Using PET-OMAD-S+D3(BJ) in UPET, the formation energy was computed candidate by candidate to find, among 9 crystals that contain gallium, one at −0.24 eV/atom within 0.04 eV/atom.

Values of the volume per atom from earlier calculations were available for all candidates and are given below.

\begin{tabular}{lrr}
\hline
candidate & structure & volume per atom (Å³) \\
\hline
Al2Ga4PN5 & C2 & 12.153 \\
ScAlGa2N4 & Pm & 11.571 \\
Ga4As2PN & Aem2 & 18.071 \\
GaInP2 & Amm2 & 22.047 \\
YGa2InN4 & R3m & 11.172 \\
AlGa2N3 & P6\_3mc & 10.888 \\
Al2Ga3InAs6 & P31m & 22.907 \\
ScAl2GaB2N6 & Cm & 9.325 \\
Al3GaTeSe3 & Cm & 24.512 \\
\hline
\end{tabular}

The selection relied on a trend observed earlier for crystals that contain gallium: where the volume per atom was larger, the formation energy was mostly higher as well.

The calculation for AlGa2N3, the first candidate, yielded −0.97 eV/atom. Since the value fell short of the target, the next candidate was chosen with a larger volume per atom. The calculation for Al2Ga3InAs6 (22.907 Å³) yielded −0.26 eV/atom. This value fell within the tolerance, so the crystal was accepted and the search was concluded.